This entry documents a search among 9 crystals that contain lithium for a maximum zone-centre phonon frequency without LO shift of 655.5 cm⁻¹ (tolerance 20.0 cm⁻¹), evaluating candidates individually with PET-MAD-S 1.6 in UPET.

Each candidate's volume per atom has already been calculated. The values are given in the table below.

```
candidate   structure  volume per atom (Å³)
Li2GaPd         F-43m                 13.80
Li2O           rutile                  9.35
Li2ZrWO6           R3                 10.67
Li4AgBr5       I4/mmm                 21.60
LiAg4Sb2         R-3m                 20.36
LiVS3             R3c                 17.72
Li2MgPb       Heusler                 19.35
Li5CuSO2       P4/mmm                 12.35
Rb2LiBiCl6     P4/mmm                 30.50
```

Earlier results for crystals that contain lithium show that those with a larger volume per atom mostly have a lower maximum zone-centre phonon frequency without LO shift. This guides the choice of the next candidate.

The first calculation, for Li2O, yields 734.6 cm⁻¹. As the result exceeds the target, the next candidate should have a larger volume per atom. Li5CuSO2, with 12.35 Å³, yields 652.5 cm⁻¹. As the result falls within the tolerance, this crystal is the one the search was for.